### Searching crystals that contain arsenic for a given minimum direct gap

Problem: find a crystal among 13 crystals that contain arsenic with a minimum direct gap of 0.882 eV, within 0.050 eV. Method: calculate the minimum direct gap with r2SCAN+rVV10 in VASP, candidate by candidate. Before these calculations, the structures had been relaxed with LDA.

The mean atomic mass of every candidate is already known and is listed below.

```
candidate    structure  mean atomic mass (u)
In4Sb2AsP          I-4                   101
GaAlAs2            R3m                    62
Ga3AlAs4            Cm                    67
Al3SbAsP          Imm2                    51
AlGa5AsP5           Cm                    50
In3AsP2         P6_3mc                    80
In3SbAsP          Imm2                    95
In4AsP3           Amm2                    78
Ga3SbAsP          Imm2                    73
AlGa4As3P2         R3m                    59
Al4AsP3           Amm2                    34
AlIn6Sb3As4       Imm2                    99
Mg2AsBr            R3m                    51
```

Earlier results for crystals that contain arsenic show that those with a higher mean atomic mass mostly have a smaller minimum direct gap. This guides the choice.

We begin with GaAlAs2. Its minimum direct gap comes out as 1.432 eV.

To bring the value down, we pick a crystal whose mean atomic mass is higher: In3AsP2, at 80 u. The result is 0.859 eV.

Its value matches the target of 0.882 eV within the tolerance, and the search stops after two runs.